Finding the pressure that gives Hf2WMo3N6 (P3m1) a target density

For Hf2WMo3N6 (P3m1), the pressure giving a density of 12.124 g/cm³ within 0.010 g/cm³ is sought through PET-MAD-S 1.6 calculations in UPET. We considered exclusively the values 0, 2, 4 and 6 GPa.

At 2 GPa, the initial calculation yields 11.968 g/cm³.

At this stage the result is too low. It is known that pressure raises the density. The search therefore moves to 6 GPa, which yields 12.130 g/cm³.

This meets the target: at 6 GPa, the value is 12.130 g/cm³, after two runs.

Between the runs, interpolation puts exactly 12.124 g/cm³ at approximately 5.85 GPa.